### Finding the strain along [010] under uniaxial stress that sets the volume per atom of MoO3 (Cmcm)

For MoO3 (Cmcm), the strain along [010] under uniaxial stress is adjusted until the volume per atom comes to 12.318 Å³, within 0.010 Å³. The volume per atom is calculated with r2SCAN+rVV10 in VASP. Runs are available only at -1, -0.5, 0, +0.5 and +1 %.

The first setting is 0 %. It gives 12.213 Å³. The last result was too low. The next setting was chosen on the side indicated by a known effect. That effect is that stretching a crystal usually gives it more volume. With +0.5 %, the value is 12.265 Å³. A straight line through the last two results meets the target near +1.01 %. The run at +1 % gives 12.319 Å³. The target of 12.318 Å³ is reached within the tolerance. The search ends here after three runs.